The task is to find the strain along [1-100] under uniaxial stress at which GaIn3Se4 (P3m1) has a band gap of 0.226 eV, within 0.010 eV. I use PBE+D3(BJ) calculations in GPAW 26.7.0 for it. The available runs cover -2, -1, 0, +1 and +2 %, with nothing in between.

My first run is at 0 %. It gives 0.331 eV.

Too high so far, and one point does not show which way to move. A second run at −1 % gives 0.391 eV.

The linear estimate from the last two runs puts the target at about +1.8 %. At +2 %, the closest setting I can use, the value is 0.195 eV.

The results at 0 % and +2 % lie on either side of the target, so +1 % is next. It gives 0.263 eV.

Although 0.226 eV falls between the results for the neighbouring settings +1 % and +2 %, neither of them comes within the tolerance, so the search ends without a match. Of the two, +2 % comes closest with 0.195 eV, and interpolating linearly between them puts the target near +1.5 %.